This search goes through 10 crystals that contain sodium to find one with a mean nearest-neighbour distance of 3.2054 Å, within 0.0400 Å. The mean nearest-neighbour distance is calculated with LDA in CP2K 2026.2, one candidate at a time. Before starting, here is the mean atomic mass of each candidate, which is already known.

| candidate | mean atomic mass (u) |
|---|---|
| NaBrF (I4/mmm) | 40.6 |
| NaBr (CsCl type) | 51.4 |
| Na2CaSe2 (Ibam) | 48.8 |
| NaTlS2 (R-3m) | 72.9 |
| NaBiO3 (C2/m) | 56.0 |
| NaSi2N3 (Cmc2_1) | 20.2 |
| NaLaTe2 (R-3m) | 104.3 |
| NaGaSi (P4/nmm) | 40.3 |
| Cs2NaLaBr2Cl4 (P4/mmm) | 72.9 |
| Na3In2CoO6 (C2/m) | 37.8 |

Earlier results for crystals that contain sodium show that those with a higher mean atomic mass mostly have a larger mean nearest-neighbour distance. We can use this to guide the choice.

1. First on the list is NaSi2N3, which gives a mean nearest-neighbour distance of 1.8113 Å.
2. Because the result is too low, we choose NaTlS2, whose mean atomic mass of 72.9 u is higher. Its result is 2.7363 Å.
3. Next, we draw a straight line through the last two results. It meets the target near a mean atomic mass of 99.6 u, so we take NaLaTe2, the closest remaining candidate at 104.3 u, and get 3.1886 Å.

This is the crystal we were looking for, so the search is finished.